I sought the pressure at which the density of NbW2MoSe8 (Imm2) comes to 8.855 g/cm³ with a tolerance of 0.030 g/cm³, running LDA calculations in SIESTA at several settings. The available data are limited to the settings 0, 1.5, 3 and 4.5 GPa.

At 0 GPa, the starting point, the result is 8.323 g/cm³. The search has so far produced a value that is too low. As pressure raises the density, the setting to try next is 1.5 GPa. Its result is 8.528 g/cm³. A straight line through the last two runs reaches the target at about 3.9 GPa. The nearest available setting is 4.5 GPa, and there I obtain 8.849 g/cm³. With this result inside the tolerance, no further runs are needed. The search took three runs.